For Zr2HfSiC4 (P3m1), the goal is a density of 6.181 g/cm³ within 0.020 g/cm³, and HSE06 calculations in VASP are used to find the pressure that achieves it. Because the runs could be performed only at 0, 2.5, 5 and 10 GPa, the search for the wanted value is restricted to these settings.

The search opens with a run at 10 GPa, which gives 6.523 g/cm³. The value so far was too high. Because pressure raises the density, the next run used 2.5 GPa, which gave 6.263 g/cm³. A straight line through the last two runs reaches the target at about 0.1 GPa. The nearest available setting is 0 GPa, which gives 6.170 g/cm³. That is close enough to the target of 6.181 g/cm³, and the search is complete after three runs.